## Adjusting strain along [0001] under uniaxial stress to reach a target minimum direct gap for Al3Ga2InN6 (P3m1)

The aim here is to find the strain along [0001] under uniaxial stress for which Al3Ga2InN6 (P3m1) has a minimum direct gap of 1.31 eV, to within 0.01 eV. Calculations were carried out with VASP 6.6.1 at the PBEsol level. Runs are available at -3, -2, -1 and 0 % and at no other settings.

Starting at 0 %, we obtain 1.16 eV. An undershoot at the very first run, which used the outermost setting, leaves a single direction open. Moving one step in that direction, to -1 %, gives 1.24 eV. From the last two runs, a linear estimate puts the target at approximately -1.9 %. At -2 %, the closest available setting, the value is 1.31 eV. With the target of 1.31 eV now matched within the tolerance, the search ends after three runs.

A full record of the runs, in the order in which they were made, is given below.

| strain (%) | minimum direct gap (eV) |
|---|---|
| 0 | 1.16 |
| -1 | 1.24 |
| -2 | 1.31 |